Among 9 films that contain tellurium, which one reaches an ionisation energy of 5.302 eV, to within 0.020 eV? Candidates are calculated one by one with PBE+D3 in SIESTA 5.4.2. Structural relaxation was done beforehand with PBEsol.

Earlier calculations already give the band gap for every candidate. These values are collected in the following table.

| candidate | crystal structure | film | band gap (eV) |
|---|---|---|---|
| CdTe(10-10) | P3_121 | 5.2 Å | 1.38 |
| MgCdTeS(11-20) | P3m1 | 8.6 Å | 2.13 |
| MgZn2Cd2Te5(010) | Imm2 | 6.7 Å | 1.79 |
| Cd5Te4S(11-20) | R3m | 9.0 Å | 1.64 |
| ZnHgTeSe(11-20) | P3m1 | 4.3 Å | 2.36 |
| Zn2TeSe(11-20) | R3m | 6.2 Å | 1.96 |
| Zn5Te4Se(100) | Imm2 | 6.4 Å | 1.88 |
| Hg2TeSe(11-20) | R3m | 6.7 Å | 1.14 |
| Hg5Te4S(100) | Imm2 | 9.1 Å | 1.03 |

Earlier results for films that contain tellurium show that those with a larger band gap mostly have a higher ionisation energy. This guides the choice of the next candidate. I start with MgCdTeS(11-20), which gives 5.726 eV. The result is above the target. I turn to a crystal with a smaller band gap, CdTe(10-10) (1.38 eV), which gives 5.211 eV. The last two results, on a straight line, call for a band gap near 1.51 eV. Cd5Te4S(11-20) comes closest with 1.64 eV and gives 5.297 eV. So this is the crystal that fits the target of 5.302 eV. The search ends after three runs.